The density of Ba2Sn3PbO9 (P4/mmm) depends on the pressure, and PET-MAD-S 1.6 runs in UPET 0.3.1 are used to find where it reaches 7.947 g/cm³, within 0.020 g/cm³. Only the settings 0, 2.5, 5, 7.5 and 10 GPa are supported for runs.

The search starts at 0 GPa, where the result is 7.812 g/cm³. 5 GPa is chosen next because the value is too low and pressure raises the density. The calculation returns 8.049 g/cm³.

The linear estimate from the last two runs is about 2.8 GPa. The run at 2.5 GPa, the closest available setting, gives 7.934 g/cm³. With this result inside the tolerance, the workflow finishes after three runs.